The aim is to find, among 8 crystals of three elements, a crystal whose effective electron mass is 1.1 mₑ to within 0.1 mₑ. Candidates were calculated one after another using RPBE in ABINIT. All calculations start from structures relaxed with PBEsol. Values of the band gap from earlier calculations are available for all candidates and are shown in the table.

| candidate | band gap (eV) |
|---|---|
| Al3SbAs2 (P3m1) | 0.7 |
| Al2SbAs (P-4m2) | 0.8 |
| Zr2HfO6 (Immm) | 3.5 |
| SiSnC2 (P3m1) | 0.9 |
| LiTaO3 (R3c) | 3.9 |
| Si3SnO8 (C2) | 3.7 |
| BaSr2O3 (P-3m1) | 2.9 |
| Cs3CdCl5 (I4/mcm) | 3.9 |

For crystals of three elements, earlier results indicate that the effective electron mass is mostly larger where the band gap is larger. The choice of candidates follows this tendency.

Starting with Si3SnO8, the result is 0.8 mₑ.

As the result falls short of the target, the search moves to a larger band gap. The next candidate, LiTaO3 (3.9 eV), yields 1.0 mₑ.

Since the value is within the tolerance, this crystal is identified as the one sought, and no further candidates need to be examined.